The target is a transverse strain of 0.25 % for Co3Ni2Si10 (C2/m), within 0.05 %. The setting to vary is strain along [001] under uniaxial stress. Each run uses PBEsol in the unnamed plane-wave code. The settings at which a calculation may be performed are restricted to -2, -1, +1 and +2 %.

Start at -2 %. The result is 0.49 %.

So far the result was too high. It is known that a crystal that is stretched in one direction usually shrinks across it. That pointed to -1 % as the next setting. The run gave 0.24 %. The target is 0.25 %, and this is within the tolerance. We stop here.